I looked for the thickness of a film with (001) faces at which SiO2 (P4_12_12) has a band gap of 3.614 eV, within 0.020 eV. The runs used PBEsol in VASP 6.6.1. The calculations can only be done at 5.3, 7, 8.8 and 10.6 Å, so those are the values to pick from.

I began with a run at 10.6 Å. It came out at 3.688 eV. My first run was at an end of the range. The value came out too high. That leaves settings on one side only, so I moved to 8.8 Å. It gives 3.616 eV. This lies within the tolerance of the target. The search took two runs.